## Determination of the pressure at which Ag5Br4F (I4/mmm) attains a prescribed density

The aim is to identify the pressure for which the density of Ag5Br4F (I4/mmm) equals 6.354 g/cm³ to within 0.030 g/cm³. This is addressed by calculations with VASP at the r2SCAN level. Runs are possible at 0, 1.5, 3 and 6 GPa only, and no other settings were considered.

The initial run is performed at 6 GPa and gives 6.822 g/cm³. It is known that pressure raises the density. With the value so far too high, 3 GPa was therefore calculated next, giving 6.523 g/cm³.

A linear estimate from the last two runs places the target at about 1.3 GPa. The calculation is therefore performed at 1.5 GPa, the closest available setting, and yields 6.349 g/cm³. Since the deviation from 6.354 g/cm³ is within the tolerance, this setting was accepted and the search was terminated after three runs.

The runs are summarized below in chronological order.

| pressure (GPa) | density (g/cm³) |
|---|---|
| 6 | 6.822 |
| 3 | 6.523 |
| 1.5 | 6.349 |